## Tuning the density of MgAg (CsCl type) by biaxial strain in the (110) plane

We searched for the biaxial strain in the (110) plane that brought the density of MgAg (CsCl type) to 6.15 g/cm³, to within 0.01 g/cm³, using PET-OMAD-S calculations in UPET. Only a fixed set of settings was available for the simulations: 0, +0.8, +1.6 and +2.4 %.

The first run, at 0 %, gave 6.22 g/cm³.

The value so far was too high. Since stretching a crystal usually lowers its density, the next run used +0.8 %, which gave 6.15 g/cm³. This result fell within the tolerance, so no further runs were needed. In all, the search took two runs.